In this section, the pressure was sought at which the lattice parameter c of CaAl2SnO6 (R32) reached 12.366 Å to within 0.020 Å. The runs were made with PBEsol in GPAW. Only the settings 0, 5, 10 and 15 GPa were open to calculation.

The first run, at 0 GPa, gave 12.795 Å.

Because pressure usually shortens the lattice parameters, and the value up to this point was too high, 10 GPa was taken as the next setting. It yielded 12.501 Å.

A straight line through the last two runs reached the target at about 14.6 GPa. The nearest available setting was 15 GPa, which gave 12.379 Å.

It fell within the tolerance, so the search stopped at this point.